Which of 11 crystals of three elements has an effective hole mass of 1.356 mₑ, to within 0.050 mₑ, is determined by calculating one candidate after another with LDA (VWN) in FLEUR MaX-R8.1. Prior to these calculations, all structures had been relaxed with r2SCAN. Earlier calculations provide the minimum direct gap of every candidate, as summarised in the table below.

| candidate | structure | minimum direct gap (eV) |
|---|---|---|
| CsSnBr3 | cubic perovskite | 0.4 |
| Hf2TiO6 | P-3m1 | 1.9 |
| CaMg2Bi2 | P-3m1 | 0.4 |
| ScInN2 | P4/nmm | 0.5 |
| Si3SnO8 | C2/m | 3.4 |
| NaTaO2 | P6_3/mmc | 1.4 |
| NaCoO2 | R-3m | 0.8 |
| CsGeBr3 | cubic perovskite | 0.6 |
| GaBN2 | R3m | 3.4 |
| NaAgBr2 | P3m1 | 1.4 |
| CsPbBr3 | cubic perovskite | 1.5 |

Earlier results for crystals of three elements show that those with a larger minimum direct gap mostly have a larger effective hole mass. This was used to guide the choice of candidates.

The first candidate is CsSnBr3, for which an effective hole mass of 0.047 mₑ is obtained. Since the value is too low, the search moves to a larger minimum direct gap. For Hf2TiO6, with 1.9 eV, 0.683 mₑ is obtained. With the result below the target, Si3SnO8 is selected next for its larger minimum direct gap of 3.4 eV. This yields 1.321 mₑ. This crystal is thus the one sought, and no further candidates were calculated. In total, three runs were made.